Our task is to find the biaxial strain in the (0001) plane that brings the density of TiHgB2O6 (R-3) to 5.88 g/cm³, within 0.01 g/cm³. Each trial is a calculation with PBEsol, run in GPAW. The choice is restricted. Runs are possible at -1.5, -0.75, 0, +0.75 and +1.5 %, and not at values in between.

A first calculation at 0 % gives 5.85 g/cm³. Here the result is too low. Since stretching a crystal usually lowers its density, we can tell where to look rather than guess. The next run uses -1.5 %, and it yields 5.90 g/cm³.

A linear estimate from the last two runs puts the target at about -0.90 %. The closest setting we can use is -0.75 %, and it gives 5.87 g/cm³. That is close enough to 5.88 g/cm³, and we can stop here.